For NbMoTeSe3 (P3m1), I want to know at which biaxial strain in the (0001) plane the density equals 7.04 g/cm³ to within 0.02 g/cm³. I run VASP with PBE+D3(BJ) at a series of settings to find out. I have set up calculations at -1.6, -0.8, 0, +0.8 and +1.6 % only. Settings between these values are not possible.

I started at 0 %, which gives 7.12 g/cm³.

The value so far was too high. Since stretching a crystal usually lowers its density, I moved to +1.6 %, on the side this points to, and obtained 6.95 g/cm³.

The linear estimate from the last two runs is about +0.75 %. At +0.8 %, the nearest setting I can use, the result is 7.03 g/cm³.

This is within the tolerance, so I stopped the search after three runs.